Of 9 crystals of two elements, one with a volume per atom of 21.2 Å³, within 0.8 Å³, is sought. Each candidate is calculated in turn with revPBE+D4 in GPAW 26.7.0. Already available for all candidates is the mean atomic mass:

<table>
<tr><th>candidate</th><th>mean atomic mass (u)</th></tr>
<tr><td>ZnSe (zinc blende)</td><td>72.18</td></tr>
<tr><td>CdTe (zinc blende)</td><td>120.00</td></tr>
<tr><td>MgO (rock salt)</td><td>20.15</td></tr>
<tr><td>NbB2 (P6/mmm)</td><td>38.18</td></tr>
<tr><td>MgB2 (P6/mmm)</td><td>15.31</td></tr>
<tr><td>ZnS (wurtzite)</td><td>48.72</td></tr>
<tr><td>HgSe (zinc blende)</td><td>139.78</td></tr>
<tr><td>CuI (zinc blende)</td><td>95.22</td></tr>
<tr><td>ScAs (rock salt)</td><td>59.94</td></tr>
</table>

Trend for crystals of two elements from earlier results: higher mean atomic mass, mostly larger volume per atom. The candidates are chosen accordingly. Run 1, CuI: 26.8 Å³. Since the last result is too high, the next candidate has a lower mean atomic mass: ZnSe, at 72.18 u, giving 22.5 Å³. Estimate (straight line, last two results): mean atomic mass of 65.21 u. Remaining candidate closest to it: ScAs, 59.94 u. Result: 19.8 Å³. Result: no crystal found. From the results so far and the rule that guided the search, the wanted crystal should have a mean atomic mass between 59.94 u and 72.18 u. No untried candidate lies in this interval. Closest result: ZnSe, with 22.5 Å³.